# Adjusting the share of Au replaced by Pt to set the lattice parameter a of NbAu2 (P6/mmm)

Calculations with HSE06 in the unnamed plane-wave code were made to find at which share of Au replaced by Pt the lattice parameter a of NbAu2 (P6/mmm) would come to 4.636 Å, with a tolerance of 0.001 Å. Only the settings 0, 3.12, 5.56 and 8.33 % were open to calculation.

The value obtained in the first run, at 5.56 %, was 4.648 Å. As the result lay above the target and the direction was not yet known, a second run was made at 8.33 %. This gave 4.635 Å. With this value inside the tolerance, the search was complete after two runs.